This part of the data set asks at which thickness of a film with (10-10) faces the minimum direct gap of HgTe (wurtzite) reaches 0.382 eV, within 0.040 eV. The answer comes from calculations with PBEsol in VASP. The settings covered by the runs are 4, 8, 12 and 16 Å. No other settings can be checked with this data.

Starting at 4 Å, the calculation gives 0.969 eV. The first run used a setting at one end of the available range, and its value came out too high. Only settings on one side of it remain, so the next run uses 8 Å. It gives 0.663 eV. The direction was right, but the step was too short. The next run, at 16 Å, gives 0.179 eV. One of the runs at 8 Å and 16 Å is above the target and the other below, so 12 Å is tried next. It gives 0.372 eV. The result is within the tolerance, so the search stops here.